# Finding the right strain along [010] under uniaxial stress for a target volume per atom in MgZn2CdTe4 (Pmm2)

My question here is simple: what strain along [010] under uniaxial stress brings the volume per atom of MgZn2CdTe4 (Pmm2) to 31.88 Å³, give or take 0.02 Å³? To find out, I ran PBE+D3(BJ) calculations in SIESTA 5.4.2. Only the following settings could be computed: 0, +1.5, +3 and +4.5 %.

I started at 0 % and got 31.53 Å³.
So far the value was too low. It is well established that stretching a crystal usually gives it more volume, so the next setting to try was +1.5 %, and it gave 31.67 Å³.
Still not there, although the trend is right. A step further, to +4.5 %, gives 31.88 Å³.
That is close enough to the target of 31.88 Å³, so the search ends after three runs.